**Finding the biaxial strain in the (0001) plane that gives BP (wurtzite) a chosen in-plane stress**

At which biaxial strain in the (0001) plane does the in-plane stress of BP (wurtzite) reach -9.839 GPa, within 0.900 GPa? Calculations with PBE in Quantum ESPRESSO answer this. Calculations are available only at -2, -1, +1 and +2 %.

The search starts at +2 %, which gives 8.365 GPa. So far the result is too high, and more stretching needs more tensile stress. The search therefore continues with +1 %, giving 4.369 GPa. A linear estimate from the last two runs puts the target near -2.6 %. The closest available setting is -2 %, which gives -9.925 GPa. That lies close enough to the target of -9.839 GPa, and the search stops here.